**Searching sheets that contain phosphorus for a chosen band gap**

The task: find, among 10 sheets that contain phosphorus, a crystal whose band gap comes within 0.10 eV of 3.95 eV. SIESTA 5.4.2 computes one candidate after the other with PBEsol.

Each candidate's mean nearest-neighbour distance comes from earlier calculations and appears in the table below.

| candidate | mean nearest-neighbour distance (Å) |
|---|---|
| Sb2AsPO8 | 1.7123 |
| NiPS3 | 2.1347 |
| ZrPbPBr | 2.6609 |
| AlPTe2Se2 | 2.5844 |
| SbPO4 | 1.6422 |
| Cd2SbPO6 | 1.8761 |
| BP | 1.8731 |
| Ge2Sn2P2IBr | 2.6236 |
| Cd2Sn2P2IBr | 2.7464 |
| CdPO3 | 1.7296 |

For sheets that contain phosphorus, earlier results link the two properties in opposite directions: where the mean nearest-neighbour distance is larger, the band gap is mostly smaller. That pattern steers the search. We begin with NiPS3, which gives 0.00 eV. The result falls short. The next candidate, SbPO4, has a smaller mean nearest-neighbour distance of 1.6422 Å and yields 3.96 eV. That matches the target of 3.95 eV, and the search ends after two runs.